# Search over share of Sb replaced by As for a chosen mean nearest-neighbour distance of GaAlSb2 (Cm)

For GaAlSb2 (Cm) we search for the share of Sb replaced by As that gives a mean nearest-neighbour distance of 2.48 Å within 0.01 Å. Each run is a PBE calculation in VASP 6.6.1. The setup allows runs at 0, 25, 50, 75 and 100 % and at nothing in between.

A first calculation at 50 % yields 2.54 Å. Above target. To learn which way the value moves, we run at 25 % as well and obtain 2.60 Å.

From the last two runs, a straight line predicts the target at roughly 75 %. The nearest setting on offer is 75 %. It yields 2.51 Å. The linear estimate from the two latest results is about 92 %. At 100 %, the nearest available setting, the result is 2.48 Å. The run at 100 % gives 2.48 Å, within tolerance. We needed four runs to get there.